The question is at which biaxial strain in the (0001) plane the density of ScIn3O6 (R3) reaches 6.171 g/cm³, within 0.008 g/cm³. I answered it with PBE calculations in VASP. The setup allows runs at -0.8, 0, +0.8 and +1.6 % and at no other settings.

At 0 %, the first run gives 6.221 g/cm³.

The value so far is too high. Since stretching a crystal usually lowers its density, the next run was +0.8 %, which gave 6.171 g/cm³. That is within the tolerance of the target, so the search ends here.